Looking among crystals of space group P3m1 that contain phosphorus for a given volume per atom

Question: which of the 10 crystals of space group P3m1 that contain phosphorus has a volume per atom of 16.880 Å³, within 0.500 Å³? I calculate the volume per atom with RPBE in SIESTA 5.4.2, one candidate at a time.

Known mean atomic mass of each candidate:

| candidate | mean atomic mass (u) |
|---|---|
| B2PN | 16.7 |
| Ga2PN | 46.1 |
| Na3Li3P2 | 19.0 |
| In2AsP | 83.9 |
| Al2PN | 24.7 |
| Ga2SbP | 73.0 |
| AlBP2 | 24.9 |
| GaIn2As2P | 80.0 |
| Al2GaP2N | 33.3 |
| In2PN | 68.7 |

My choice follows earlier results for crystals of space group P3m1 that contain phosphorus, in which a higher mean atomic mass mostly came with a larger volume per atom.

1. Run 1 is Al2GaP2N, giving 18.137 Å³.
2. Too high. I switch to a lower mean atomic mass, choosing AlBP2 at 24.9 u: 16.534 Å³.

This is the crystal I was looking for, and the search ends after two runs.